This search covers 8 crystals of space group R-3m. The goal is a band gap of 2.3 eV, within 0.1 eV. Each candidate is calculated in turn with B1WC in VASP 6.6.1. The input structures had been relaxed with HSE06.

The table below gives the known mean atomic mass of every candidate.

\begin{tabular}{lr}
\hline
candidate & mean atomic mass (u) \\
\hline
YCuS2 & 54.1 \\
AlCuS2 & 38.7 \\
CuInS2 & 60.6 \\
CdCN2 & 38.1 \\
CuScO2 & 35.1 \\
HgCN2 & 60.2 \\
GaCuS2 & 49.3 \\
ScCuS2 & 43.2 \\
\hline
\end{tabular}

Among crystals of space group R-3m, a higher mean atomic mass usually goes with a smaller band gap. The search uses this to pick the next candidate.

First, GaCuS2 is calculated. It gives 1.6 eV. The result is below the target. The next candidate should have a lower mean atomic mass. That is AlCuS2, at 38.7 u, which gives 2.6 eV. A straight line through the last two results puts the target at a mean atomic mass of about 41.9 u. Of the crystals left, ScCuS2 comes nearest, with 43.2 u. It gives 2.3 eV. This crystal reaches 2.3 eV within the tolerance. The search stops here.